### The volume per atom of Rh (fcc) as a function of pressure

This brief looks for the pressure at which Rh (fcc) has a volume per atom of 13.19 Å³, to within 0.03 Å³. The calculations use MEAM and are run with LAMMPS. For reference, the available settings are 0, 4, 8 and 12 GPa, and no others.

The first run, at 0 GPa, gives 13.72 Å³. It is known that pressure lowers the volume per atom. With the current value too high, the next setting to try is 4 GPa, which yields 13.52 Å³.

From the last two runs, a linear estimate gives roughly 10.6 GPa. The next run is at 12 GPa, the nearest available setting, with a result of 13.18 Å³. That is close enough to the target of 13.19 Å³, and the search stops here.